# Strain along [111] under uniaxial stress and the mean nearest-neighbour distance of Ni3Ge (Cu3Au type)

We seek the strain along [111] under uniaxial stress at which Ni3Ge (Cu3Au type) has a mean nearest-neighbour distance of 2.519 Å, within 0.001 Å. The answer comes from MACE-MPA-0 calculations in MACE. Only the settings 0, +0.8, +1.6 and +2.4 % are available for runs.

The first run, at 0 %, gives 2.529 Å. The search started from an extreme setting. That run gave a value that was too high. All remaining settings therefore lie on one side. The next choice was +0.8 %, which gave 2.524 Å.

A straight line through the last two runs reaches the target at about +1.60 %. The nearest available setting is +1.6 %. It gives 2.519 Å. This is within the tolerance, and the search ends.